**Searching crystals of space group P-3m1 for a target elastic constant C33**

The aim is to identify one of 13 crystals of space group P-3m1 with an elastic constant C33 of 377 GPa, accurate to 10 GPa, and SevenNet-0 calculations in SevenNet are carried out candidate by candidate.

The table below lists the mean nearest-neighbour distance of each candidate, taken from earlier calculations.

| candidate | mean nearest-neighbour distance (Å) |
|---|---|
| Ti2CrWN4 | 2.1240 |
| TaAl4C4 | 2.0266 |
| Sr2ZrHfS6 | 2.6606 |
| PdPtTe2 | 2.8127 |
| Nb2GeO6 | 2.0854 |
| Zn6SeSO4 | 2.2579 |
| TaNb2C3 | 2.2361 |
| ScAlAg2O4 | 2.0581 |
| Co2Rh | 2.4740 |
| Na2FeCoO4 | 2.1462 |
| Co2NiRu3 | 2.4836 |
| GaInCu2O4 | 1.9231 |
| Cr2MoN3 | 2.0422 |

Since earlier results for crystals of space group P-3m1 show that those with a larger mean nearest-neighbour distance mostly have a lower elastic constant C33, the mean nearest-neighbour distance of each candidate offered a guide to where its elastic constant C33 would lie. The search starts with Nb2GeO6, for which the calculation gives 232 GPa. The value lies below the target, which points to a candidate whose mean nearest-neighbour distance is smaller. For GaInCu2O4, with 1.9231 Å, the result is 381 GPa. This value matches the target of 377 GPa within the tolerance, so this crystal is the one sought.